The strain along [100] under uniaxial stress giving a density of 7.03 g/cm³ ± 0.01 g/cm³ for LaCuSeO (P4/nmm) is sought. Runs are made with PBEsol in VASP 6.6.1. The available settings are limited to -2, -1, 0, +1 and +2 %.

Run 1, at 0 %: 7.08 g/cm³.

The value so far is too high. Since stretching a crystal usually lowers its density, the next setting was taken on the side this indicates: +1 %, which gave 7.06 g/cm³.

By a straight line through the two latest results, the target lies at about +2.5 %. The run at +2 %, nearest to it, gives 7.03 g/cm³.

The value is within the tolerance, and the search was stopped here, after three runs.